Problem: find the thickness of a film with (10-10) faces for which the work function of Ti (P6/mmm) equals 3.483 eV within a tolerance of 0.002 eV. Calculations use PBE in Quantum ESPRESSO. Consider only 6.6, 10.6, 14.5 and 18.5 Å, since runs at any other setting are not possible here.

We begin at 10.6 Å and obtain 3.501 eV. Too high. To learn which way to move, a second run follows at 18.5 Å, giving 3.482 eV. The value is accepted. In total, two runs were made.